We searched for the share of Ti replaced by Sn that brought the lattice parameter c of TiO2 (rutile) to 3.0512 Å, within 0.0080 Å, using rigid-ion Morse calculations performed with LAMMPS 22 Jul 2025. The grid of settings comprised 0, 25, 50, 75 and 100 % only.

The initial setting was 100 %, giving 3.1686 Å. The starting run was made at the end of the available range, and its value was too high. Only settings on one side were left, and 50 % was tried next. It gave 3.0865 Å. A straight line through the last two runs reached the target at about 29 %. The nearest available setting was 25 %, which gave 3.0484 Å. This was within the tolerance, and the search ended.